The goal is a band gap of 8.00 eV for SiO2 (rutile), give or take 0.02 eV. The question is what biaxial strain in the (001) plane gets there. We use PBE0@PBE calculations in GPAW 26.7.0 to find out. The structures themselves were not relaxed here. That was done before, with PBEsol. Runs were possible at a fixed set of settings only. These were 0, +0.8, +1.6 and +2.4 %.

At 0 %, the calculation gives 8.28 eV. A value that is too high at an end of the range leaves just one direction to go. So the search moves to +0.8 %. This run gives 8.14 eV. A straight line through the last two runs hits the target at about +1.60 %. The nearest available setting is +1.6 %. It gives 8.01 eV. The target is reached, and the search ends after three runs.